Here the aim was a formation energy of -0.7082 eV/atom, within 0.1000 eV/atom, among 9 crystals that contain aluminium. Each candidate was calculated in turn at the r2SCAN level in the unnamed code. Below, the candidates are listed together with their volume per atom, taken from earlier calculations.

| candidate | volume per atom (Å³) |
|---|---|
| Al4CuPt (I422) | 15.2 |
| LaNbAlPbO6 (P4/nmm) | 12.2 |
| Y2Al2InN5 (R3m) | 11.7 |
| ThAl (Cmcm) | 26.9 |
| LuYAl6O12 (P1) | 10.9 |
| TiAlCu2 (P4/mmm) | 13.7 |
| GaAlSb2 (P4/mmm) | 23.6 |
| CaAl2Ga2 (P-3m1) | 22.4 |
| Al3Pd2 (P-3m1) | 15.9 |

Among crystals that contain aluminium, a larger volume per atom has mostly gone with a higher formation energy in earlier results. The search was guided by this relation. Starting with GaAlSb2, we obtain a formation energy of 0.0511 eV/atom. With the value above the target, we turned to CaAl2Ga2, whose volume per atom is smaller at 22.4 Å³, giving -0.2325 eV/atom. Next, Al3Pd2 was chosen for its smaller volume per atom of 15.9 Å³, since the previous value was too high. It yields -0.8128 eV/atom. With the results in hand and the search rule applied, the wanted crystal is expected to have a volume per atom between 15.9 Å³ and 22.4 Å³. Among the candidates not yet tried, none lies in that range, and the search therefore ends here. The closest value was found for Al3Pd2, namely -0.8128 eV/atom.